The biaxial strain in the (001) plane is varied until the effective hole mass of Mg2ZnO3 (I4/mmm) comes to 0.974 mₑ, within 0.006 mₑ. The runs use optB88-vdW in SIESTA 5.4.2. A run can be set up at -1.6, -0.8, 0, +0.8 and +1.6 %, but not at any other setting.

A first run at 0 % gives 0.906 mₑ. The result is too low, but a single run does not show the direction. The next run, at -0.8 %, gives 0.879 mₑ.

A straight line through the last two points crosses the target at about +2.01 %. Of the available settings, +1.6 % is nearest. It gives 0.975 mₑ. This result is close enough to the target, so no further run is needed.